Aim: the pressure that brings the minimum direct gap of FeC5O5 (C2/c) to 5.803 eV, within 0.008 eV. Method: r2SCAN0 in VASP 6.6.1. All structures used here had first been relaxed with HSE06+D3. I can run the calculations only at the following settings: 0, 1, 2 and 3 GPa.

Run 1 is at 0 GPa. It gives 5.878 eV.

Because the starting setting was already at the edge of the range and its result was too high, the search can only move in one direction. I take 1 GPa and obtain 5.805 eV. This is close enough to 5.803 eV, so no further run is needed.